For Sr2ZnN2 (I4/mmm), the biaxial strain in the (100) plane is sought at which the minimum direct gap equals 1.759 eV within a tolerance of 0.005 eV. The calculations are done with HSE06@PBE in GPAW. Prior to the calculations, each crystal structure had been relaxed with PBEsol. The settings for which runs can be made are limited to -2, -1, 0, +1 and +2 %. Values between or beyond these cannot be calculated.

The first run, at 0 %, gives 1.748 eV.
The result lies below the target, and one run alone does not indicate the direction of change. A second run at −1 % gives 1.772 eV.
Since −1 % and 0 % are adjacent settings whose results enclose the target of 1.759 eV, and neither lies within the tolerance, no suitable setting exists. The best available is 0 %, giving 1.748 eV. A linear estimate between the two results puts the target at about −0.5 %.